The aim was to find which of 14 films that contain tin has a surface energy of 0.490 J/m² to within 0.040 J/m². Candidates were calculated one after another with MACE 0.3.16 at the MACE-MPA-0 level.

Values of the mean nearest-neighbour distance are available from earlier calculations for all candidates and are collected in the following table.

| candidate | crystal structure | film | mean nearest-neighbour distance (Å) |
|---|---|---|---|
| CdSnTe2(11-20) | R-3m | 4.5 Å | 2.890 |
| ZnFeNiSn(110) | P4mm | 4.3 Å | 2.535 |
| Si3SnC4(11-20) | P3m1 | 6.4 Å | 1.862 |
| HfZn2SnO6(010) | P2_1/c | 8.0 Å | 1.981 |
| NiPdSn4(101) | P4/mmm | 7.3 Å | 2.720 |
| Sr2HfSnO6(100) | I4/m | 8.7 Å | 2.130 |
| SnS(110) | Pnma | 5.7 Å | 2.522 |
| SnBi(001) | Cmce | 6.5 Å | 3.069 |
| Li2SnN2(10-11) | P-3m1 | 5.0 Å | 2.108 |
| Cs2SnCl6(111) | Fm-3m | 12.4 Å | 2.751 |
| ScTaPd2Sn2(11-20) | R3m | 4.5 Å | 2.630 |
| CdSnSb2(11-20) | R3m | 7.1 Å | 2.826 |
| Si2Sn(110) | I4/mmm | 7.1 Å | 2.647 |
| ZnSnO3(001) | C2/m | 7.7 Å | 1.982 |

Candidates were selected with the help of earlier results for films that contain tin, which show that a larger mean nearest-neighbour distance mostly coincides with a lower surface energy. For SnBi(001), the first candidate, the surface energy was calculated as 0.222 J/m². As the value was too low, CdSnSb2(11-20) was taken next because of its smaller mean nearest-neighbour distance of 2.826 Å. A value of 0.308 J/m² was obtained. A crystal with a smaller mean nearest-neighbour distance was required, since the result was too low. For Si2Sn(110), with 2.647 Å, the calculation yielded 0.491 J/m². Agreement within the tolerance was thereby obtained, and the search among the crystals was ended after three runs.